One candidate at a time, r2SCAN+rVV10 calculations in VASP 6.6.1 give the lattice parameter a of 10 crystals of the CsCl type, until one reaches 3.148 Å within 0.030 Å. The candidates and their known mean atomic masses are as follows.

```
candidate  mean atomic mass (u)
MgAg                      66.09
TiCu                      55.71
NbPt                     143.99
ZrPt                     143.15
PbTe                     167.40
LaCu                     101.23
LiPb                     107.07
RbAu                     141.22
MgCd                      68.36
YAg                       98.39
```

The choice of candidate follows a pattern seen earlier for crystals of the CsCl type. Where the mean atomic mass is higher, the lattice parameter a is mostly larger as well.

Starting with MgCd, we obtain a lattice parameter a of 3.451 Å. Since the value exceeds the target, TiCu follows, with a lower mean atomic mass of 55.71 u. It yields 3.057 Å. Based on a straight line through the last two values, the target lies at a mean atomic mass of approximately 58.63 u. The closest candidate not yet calculated is MgAg, at 66.09 u, and its result is 3.287 Å. No crystal meeting the condition was found in three runs. Taken together with the guiding rule, the results narrow the wanted mean atomic mass to the interval between 55.71 u and 66.09 u. The untried candidates all lie outside it, so the search ends. The closest value obtained was 3.057 Å, for TiCu.